At what biaxial strain in the (0001) plane does GaIn3Se2S2 (P3m1) have a maximum zone-centre phonon frequency without LO shift of 286.76 cm⁻¹, to within 1.00 cm⁻¹? I find out with calculations in UPET, using PET-OMat-S+D3(BJ). I can only run calculations at the following settings: -3, -2, -1 and 0 %.

A first calculation at 0 % yields 281.69 cm⁻¹. The first run used a setting at one end of the available range, and its result was too low. Only the settings on one side of it are left, so I run −2 % next. It gives 291.91 cm⁻¹. On a straight line through the last two runs the target lies at about −1.0 %, so I go to −1 %, the nearest setting on offer. It gives 287.09 cm⁻¹. With this value inside the tolerance, the search is complete after three runs.